The maximum zone-centre phonon frequency without LO shift across crystals that contain indium: finding a match

Here the question is which crystal among 9 crystals that contain indium reaches a maximum zone-centre phonon frequency without LO shift of 773.14 cm⁻¹, within 20.00 cm⁻¹. We calculate the maximum zone-centre phonon frequency without LO shift candidate by candidate with PBEsol in VASP. The table below lists the bulk modulus of every candidate, taken from earlier calculations.

| candidate | bulk modulus (GPa) |
|---|---|
| AlIn2As3 (I-4m2) | 61 |
| AlGaIn2Sb3As (Amm2) | 50 |
| GaIn2Sb3 (I-4m2) | 45 |
| In5Sb3P2 (R3m) | 49 |
| ScAl2InO6 (P-3m1) | 202 |
| ScInCu2O4 (C2/m) | 139 |
| LuInN2 (I4_1/amd) | 179 |
| Al3In2As5 (Imm2) | 65 |
| LiInCd2Se4 (I-42m) | 41 |

The choice of candidates is guided by earlier results for crystals that contain indium, in which a higher bulk modulus mostly comes with a higher maximum zone-centre phonon frequency without LO shift.

The calculation for LuInN2, our first candidate, yields 498.66 cm⁻¹. Too low. A crystal with a higher bulk modulus should bring us closer, so we try ScAl2InO6 with 202 GPa, which gives 774.18 cm⁻¹. The search among the crystals is complete, since this one meets the target of 773.14 cm⁻¹.